Which of 10 crystals that contain gallium has a formation energy of -2.3706 eV/atom, within 0.0600 eV/atom, is determined with vdW-DF-cx in SIESTA 5.4.2, the formation energy being calculated for one candidate at a time.

The volume per atom of each candidate is known from earlier calculations and is listed below.

| candidate | structure | volume per atom (Å³) |
|---|---|---|
| GaCuI4 | C2/m | 30.9 |
| GaInO2 | Cmmm | 18.1 |
| GaInCu2O4 | P-3m1 | 12.6 |
| GaInO3 | C2/m | 11.8 |
| AlGaPN | P3m1 | 15.9 |
| GaCuS2 | R-3m | 19.6 |
| GaTlSb2 | P-4m2 | 33.6 |
| Ga2In4Sb2AsP3 | Cm | 27.6 |
| AlGa2As2P | Cm | 22.6 |
| ZnAlGaO4 | Imma | 10.2 |

For crystals that contain gallium, a larger volume per atom has mostly been found together with a higher formation energy. The next candidate is chosen on this basis. For GaInO2, taken first, the formation energy is found to be -1.3332 eV/atom. Too high a value is obtained, so the search moves to a smaller volume per atom. For ZnAlGaO4, with 10.2 Å³, the result is -2.3521 eV/atom. The target is met by this crystal, so no further candidates are examined.